Search of films with (100) faces for a crystal of given band gap

Using HSE06 in the unnamed code, I calculate the band gap of one candidate at a time, looking among 14 films with (100) faces for a value of 1.48 eV within 0.10 eV. Earlier calculations give the mean nearest-neighbour distance of each candidate:

\begin{tabular}{lrrr}
\hline
candidate & crystal structure & film & mean nearest-neighbour distance (Å) \\
\hline
TaZn2N3(100) & Cmc2\_1 & 9.7 Å & 1.93 \\
Ba2ZrO4(100) & I4/mmm & 8.3 Å & 2.22 \\
Cd4HgTe4Se(100) & Imm2 & 6.8 Å & 2.73 \\
CdSn4Se5(100) & I4/m & 9.3 Å & 2.73 \\
Ca2SnO4(100) & Pbam & 5.7 Å & 2.10 \\
SrAlGaS4(100) & P4/nbm & 11.0 Å & 2.38 \\
ScZrTaO6(100) & P4\_2nm & 7.2 Å & 1.95 \\
TeO2(100) & P4\_12\_12 & 7.3 Å & 1.86 \\
Zn2GeSnAs4(100) & I-4 & 5.7 Å & 2.44 \\
ZnP2(100) & Pna2\_1 & 13.8 Å & 2.23 \\
Ba2HfSe4(100) & I4/mmm & 7.7 Å & 2.78 \\
Cd2SiSnP4(100) & I-4 & 11.5 Å & 2.36 \\
Al2CuAgTe4(100) & I-42m & 9.1 Å & 2.56 \\
Sr3SiO(100) & Pnma & 7.1 Å & 2.59 \\
\hline
\end{tabular}

For films with (100) faces, earlier results show mean nearest-neighbour distance and band gap mostly moving in opposite directions: a larger mean nearest-neighbour distance usually means a smaller band gap. I pick candidates accordingly.

1. First, Ba2ZrO4(100): 3.80 eV.
2. That is too high, so I turn to a crystal with a larger mean nearest-neighbour distance: CdSn4Se5(100), at 2.73 Å. It gives 1.02 eV.
3. From a straight line through the two latest results, the target lies near a mean nearest-neighbour distance of 2.65 Å. Sr3SiO(100), with 2.59 Å, is closest and gives 0.50 eV.
4. Contrary to the rule of thumb, the result for Sr3SiO(100) drifted away from the target. The mean nearest-neighbour distance is not the only factor. Since the value falls short, I move to a smaller mean nearest-neighbour distance and choose SrAlGaS4(100) (2.38 Å). The result is 3.95 eV.
5. A linear estimate places the target at about 2.53 Å in mean nearest-neighbour distance. Among the remaining crystals, Al2CuAgTe4(100) (2.56 Å) is nearest. Its result is 1.42 eV.

It matches the target of 1.48 eV, and I stop after five runs.